# Finding the share of Si replaced by C at which Si (P6_3/mmc) reaches a given volume per atom

Using r2SCAN in VASP 6.6.1, we search for the share of Si replaced by C at which the volume per atom of Si (P6_3/mmc) lies within 0.70 Å³ of 14.96 Å³. We are restricted to the settings 0, 25, 50, 75 and 100 %, and no other runs can be performed.

Starting at 50 %, we find 10.33 Å³. The value is below the target. Since one run alone does not show the direction, we try 0 % next and obtain 20.11 Å³.

A linear estimate from the last two points puts the target at roughly 26 %, so the next run is at 25 %, the nearest setting we can use. It yields 14.85 Å³. This falls within the tolerance, and with it the search ends after three runs in all.